At which biaxial strain in its plane does the minimum direct gap of GaSbBr6 (single layer) come to 3.11 eV, within 0.01 eV? We run HSE06@PBE calculations in GPAW 26.7.0 to find out. All structures have already been relaxed with PBE, and we use them as they are. At present the workflow accepts just the settings 0, +1.5, +3 and +6 %.

Our first run uses 0 % and returns 3.04 eV. Because the first run starts at the end of the available range and falls short of the target, the search continues only on the remaining side. Setting +1.5 % follows and yields 3.08 eV. By a linear estimate, the target lies at about +2.6 %. The run at +3 %, the nearest available setting, gives 3.11 eV. The run at +3 % gives 3.11 eV and meets the target of 3.11 eV. The search takes three runs.